Among 10 crystals of space group R-3c that contain oxygen, we seek one with a band gap of 5.72 eV within 0.10 eV. The calculations use LDA as implemented in GPAW, one candidate at a time. All structures had been relaxed with PBEsol before these calculations.

For guidance, the known mean atomic mass of each candidate appears below.

| candidate | mean atomic mass (u) |
|---|---|
| AlBiO3 | 56.8 |
| LaGaO3 | 51.3 |
| AlGaO3 | 28.9 |
| AlInO3 | 38.0 |
| AlBO3 | 17.2 |
| InBO3 | 34.7 |
| CaCO3 | 20.0 |
| YAlO3 | 32.8 |
| GaBO3 | 25.7 |
| LiNbO3 | 29.6 |

In earlier results for crystals of space group R-3c that contain oxygen, a higher mean atomic mass usually accompanies a smaller band gap. Candidates are chosen with this in mind. The search begins with YAlO3. Its band gap is 5.01 eV. The value lies below the target, so we move to a lower mean atomic mass. GaBO3 has 25.7 u and gives 4.09 eV. The result for GaBO3 moved away from the target, against the rule of thumb. The mean atomic mass is therefore not the only factor. The search continues. Since the value is below the target, we try AlBO3, with a lower mean atomic mass of 17.2 u. This gives 5.69 eV. The search is complete after three runs, as this crystal meets the target within the tolerance.